The runs below search for the thickness of a film with (010) faces that gives Cd4SeS3 (Cm) a minimum direct gap of 1.755 eV, allowing 0.040 eV either way. They were done with LDA in VASP 6.6.1. Structural relaxation was done beforehand with PBE, and the values here were calculated on those structures. The settings covered by the runs are 4.2, 6.4, 8.5 and 10.6 Å. No other settings can be checked with this data.

A first run is made at 8.5 Å. It gives 1.597 eV. This is too low. With one run it is not yet clear which way to go, so a second run is made at 10.6 Å. It gives 1.437 eV. This step went the wrong way. Trying 4.2 Å, on the other side, gives 2.179 eV. Since the results at 4.2 Å and 8.5 Å lie on either side of the target, a run is made at 6.4 Å in between. The result is 1.773 eV. This meets the target of 1.755 eV within the tolerance. The search took four runs in total.